Using FLEUR MaX-R8.1 with LDA (VWN), the band gap is calculated for one of 11 crystals that contain gallium after another, until one comes within 0.100 eV of 0.896 eV. All calculations start from structures that had already been relaxed with PBEsol.

Below is the mean atomic mass of each candidate, known beforehand.

| candidate | structure | mean atomic mass (u) |
|---|---|---|
| LiGaSe2 | P-4m2 | 59 |
| Al2GaInO6 | R3 | 33 |
| GaInAs2 | P3m1 | 84 |
| GaAgO2 | P6_3/mmc | 52 |
| Ga2Au | antifluorite | 112 |
| AlGaIn2N4 | P-42m | 48 |
| GaIr3Ge2 | P6/mmm | 132 |
| Ca2TaGaO6 | I4/m | 43 |
| YScGaN3 | Imm2 | 41 |
| Al2GaSb3 | P3m1 | 81 |
| Al3GaSb2As2 | P3m1 | 68 |

In earlier results for crystals that contain gallium, the ones with a higher mean atomic mass mostly had a smaller band gap. This serves as a guide for the search.

The search starts with GaAgO2, which gives 0.696 eV. The value falls short, so the search turns to AlGaIn2N4, whose mean atomic mass is lower at 48 u. Its result is 0.813 eV. The result falls within the tolerance, so this crystal is the answer and no more candidates need checking.